Goal: the biaxial strain in the (0001) plane at which the maximum zone-centre phonon frequency without LO shift of Ti3GeC2 (P6_3/mmc) reaches 684.0 cm⁻¹, within 2.0 cm⁻¹. Calculations use MACE-MPA-0 in MACE 0.3.16. Calculations can be done for -1.5, -0.75, 0, +0.75 and +1.5 % and for no other settings.

The first run is at 0 %. It gives 672.8 cm⁻¹. This is too low. One run does not show which way to go, so a second run is made at +1.5 %. It gives 651.7 cm⁻¹. The last two points on a straight line give about −0.80 % for the target. The run goes to −0.75 %, the nearest option, and gives 682.7 cm⁻¹. The value is within the tolerance. The target was 684.0 cm⁻¹. Runs made: three runs.